The goal is to find, among 12 crystals of space group I-4, a crystal whose band gap is 1.23 eV to within 0.20 eV. The band gap was computed with LDA in FLEUR, candidate by candidate. Structural relaxation was done separately, with r2SCAN, before any of these values were calculated.

The table lists the mean atomic mass of each candidate, which was known beforehand:

| candidate | mean atomic mass (u) |
|---|---|
| Zn2SiGeP4 | 44 |
| BPO4 | 18 |
| Ni3P | 52 |
| BeAg2SnS4 | 59 |
| Mg2SiGeAs4 | 56 |
| AlAgSiS4 | 42 |
| BeAu2SnS4 | 81 |
| ZnIn2Te4 | 115 |
| AlCu2BSe4 | 60 |
| In2HgTe4 | 134 |
| TlCu2BSe4 | 82 |
| BaCaZrHfO6 | 54 |

For crystals of space group I-4, earlier results suggest that those with a higher mean atomic mass mostly have a smaller band gap. That helps narrow down which candidate to try.

Starting with BeAg2SnS4, the calculated band gap is 0.83 eV. That's too low, so next is a crystal with a lower mean atomic mass: Ni3P, at 52 u. It gives 0.00 eV. Ni3P went in the opposite direction to what the mean atomic mass suggested, so the mean atomic mass is only a rough guide. Since the result is below the target, I picked a crystal with a lower mean atomic mass, AlAgSiS4 with 42 u, and got 2.58 eV. A straight line through the last two results puts the target at a mean atomic mass of about 47 u. Of the candidates left, Zn2SiGeP4 is closest (44 u), and it gives 1.06 eV. This one meets the target of 1.23 eV, so the search ends here after four runs.